Among 11 crystals of space group Cm that contain sulfur, the aim is to find one with a longitudinal speed of sound of 5.060 km/s, within 0.080 km/s, calculating one candidate at a time with PBEsol in the unnamed plane-wave code.

For each candidate, the volume per atom is already known from earlier calculations and is given in the following table.

```
candidate	volume per atom (Å³)
Ge3TeSeS	22.49
Cu2HgGeTeSeS2	22.26
GaCd2AgSeS3	23.59
Hg4Se3S	27.95
Na3Y3Se5S	24.45
CdCu2SiSeS3	19.41
Cu2HgSnTeSeS2	23.65
Cu2HgSiTeSeS2	21.60
Na2LiTaSe3S	38.24
Zn3Ga3SbAs2S3	21.98
CaCu2SiSeS3	19.88
```

Within crystals of space group Cm that contain sulfur, earlier results show that the longitudinal speed of sound is mostly lower where the volume per atom is larger. This tendency guides the selection.

With CaCu2SiSeS3 as the first candidate, the result is 4.898 km/s. Too low a result points to a smaller volume per atom, and CdCu2SiSeS3, at 19.41 Å³, is calculated next, yielding 5.043 km/s. At 5.043 km/s, the result for CdCu2SiSeS3 meets the target. In all, two runs were needed.